Among 10 crystals that contain tin, we look for one with an effective electron mass of 0.303 mₑ within 0.020 mₑ. PBE calculations in CP2K handle one candidate after the other. The calculations start from structures already relaxed with PBEsol.

Earlier calculations give the band gap of each candidate, listed below.

```
candidate            band gap (eV)
SiGeSnPbO8 (Imm2)             0.44
HfTiSn2O8 (I-42m)             2.34
Zr2GeSnO8 (Pmm2)              0.98
ZrHfSn2O8 (Pm)                2.65
SnSiO4 (C222_1)               3.08
Si8GeSn3 (P1)                 0.38
CsRbSnI3Br3 (C2)              0.30
Nb2Sn2Pb4O13 (Imm2)           1.40
Hf3SnO8 (Amm2)                3.04
CaSnPbCl6 (P312)              2.96
```

Among crystals that contain tin, a larger band gap mostly goes with a larger effective electron mass, according to earlier results. The search uses this to pick candidates.

ZrHfSn2O8 comes first and gives an effective electron mass of 0.611 mₑ.

That is too high, so the next candidate has a smaller band gap: SiGeSnPbO8, at 0.44 eV. It gives 0.154 mₑ.

A linear estimate through the last two results gives a band gap of about 1.16 eV for the target. Zr2GeSnO8, at 0.98 eV, comes closest among those left and yields 0.293 mₑ.

This crystal reaches the target of 0.303 mₑ within the tolerance, and the search stops.